The task is to find which of 8 crystals of the NiAs type that contain antimony reaches a Fermi velocity of 8.26 ×10⁵ m/s ±0.20 ×10⁵ m/s. Candidates are run one by one with PBEsol in VASP. Earlier calculations give the mean nearest-neighbour distance of each candidate:

| candidate | mean nearest-neighbour distance (Å) |
|---|---|
| InSb | 3.0316 |
| MoSb | 2.7048 |
| FeSb | 2.5339 |
| SbTe | 3.1339 |
| GaSb | 2.8644 |
| AgSb | 2.8203 |
| CoSb | 2.5514 |
| YSb | 3.0942 |

The choice uses a trend from earlier results for crystals of the NiAs type that contain antimony: where the mean nearest-neighbour distance is larger, the Fermi velocity is mostly higher too.

The first candidate is InSb, with a Fermi velocity of 9.04 ×10⁵ m/s. Too high. A smaller mean nearest-neighbour distance should help, so GaSb (2.8644 Å) comes next and yields 9.65 ×10⁵ m/s. That went against the rule of thumb: GaSb is further from the target, so more than the mean nearest-neighbour distance matters. Since the value is too high, the next candidate is MoSb, whose mean nearest-neighbour distance is smaller (2.7048 Å). Result: 3.92 ×10⁵ m/s. By a linear estimate the target needs a mean nearest-neighbour distance of about 2.8257 Å. I ran AgSb (2.8203 Å), the nearest remaining, and got 8.15 ×10⁵ m/s. This crystal fits, so the search stops.